Among 12 crystals that contain magnesium, the aim is to find one with an elastic constant C44 of 76.09 GPa, within 3.00 GPa, by calculating the elastic constant C44 with PET-OMAD-S in UPET for one candidate after another. The table below summarises the volume per atom of the candidates, known from earlier calculations.

```json
[
  {"candidate": "Y3Mg2In", "structure": "P-3m1", "volume per atom (Å³)": 26.026},
  {"candidate": "MgHg2SeS2", "structure": "P3m1", "volume per atom (Å³)": 25.511},
  {"candidate": "LiMg2Pt", "structure": "Heusler", "volume per atom (Å³)": 16.089},
  {"candidate": "CaMgSi2O6", "structure": "R-3", "volume per atom (Å³)": 11.146},
  {"candidate": "Mg3Sb", "structure": "Cu3Au type", "volume per atom (Å³)": 22.421},
  {"candidate": "CsKMgTe2", "structure": "P-4m2", "volume per atom (Å³)": 40.652},
  {"candidate": "CaMg14Ta", "structure": "P-6m2", "volume per atom (Å³)": 22.448},
  {"candidate": "MgGeN2", "structure": "R-3m", "volume per atom (Å³)": 9.458},
  {"candidate": "MgO", "structure": "zinc blende", "volume per atom (Å³)": 12.009},
  {"candidate": "MgCdHgS3", "structure": "P3m1", "volume per atom (Å³)": 24.160},
  {"candidate": "Mg3Zn3Se5S", "structure": "P3m1", "volume per atom (Å³)": 23.612},
  {"candidate": "MgSnB2O6", "structure": "R-3", "volume per atom (Å³)": 9.623}
]
```

Earlier results for crystals that contain magnesium show that those with a larger volume per atom mostly have a lower elastic constant C44, which guides the choice among these candidates.

For MgGeN2, the first candidate, the result is 123.69 GPa.

Too high a result calls for a larger volume per atom, and Mg3Sb, with 22.421 Å³, gives 11.71 GPa.

A straight line through the last two results puts the target at a volume per atom of about 14.968 Å³. Of those left, LiMg2Pt comes nearest (16.089 Å³), and it gives 53.89 GPa.

On a straight line through the two latest results, the target lies near a volume per atom of 12.756 Å³. Among the remaining candidates, MgO (12.009 Å³) is closest and yields 77.92 GPa.

The crystal thus meets the target within the tolerance, and the search ended.